## Screening crystals that contain oxygen by their band gap

The task is to find, among 17 crystals that contain oxygen, a crystal whose band gap is 3.695 eV, allowing a deviation of 0.200 eV. We calculate the candidates one after another with HSE06 in VASP 6.6.1. These calculations start from crystal structures that had been relaxed with r2SCAN.

Before we begin, we collect the known values of mean atomic mass for all candidates in a table.

```
candidate         structure  mean atomic mass (u)
SiGeSn2O8              P2/m                 38.84
VPO5                   C2/c                 23.13
NaTi2BiO6              C2/m                 42.37
KAlC2O6                 R-3                 18.61
Hf2O              CdI2 type                124.33
SnSiO4                 P312                 35.13
Tl3AsO3                 R3m                105.15
TaRuPb2O6            P4/mmm                 79.24
SrO2                   Cmcm                 39.87
Ba2NbRuO6            P4/mmm                 56.46
Sc2SnPbO6                R3                 51.18
NaCNO                   R3m                 16.25
HfTi3O8                R-3m                 37.51
BaFeO3     cubic perovskite                 48.23
WS2O                 P4/mmm                 65.99
YScO3                    Cm                 36.37
Ca2LaTaO6              C2/m                 49.60
```

Earlier results for crystals that contain oxygen show that those with a higher mean atomic mass mostly have a smaller band gap. We use this trend to guide our choice.

The first candidate is KAlC2O6, with a calculated band gap of 6.728 eV.

The result lies above the target. We therefore turn to Ba2NbRuO6, which has a higher mean atomic mass of 56.46 u, and obtain 0.000 eV.

From a straight line through the last two results we estimate a mean atomic mass of about 35.67 u. The best match among the remaining crystals is SnSiO4 (35.13 u), for which we find 3.833 eV.

This crystal meets the target within the tolerance, which concludes the search.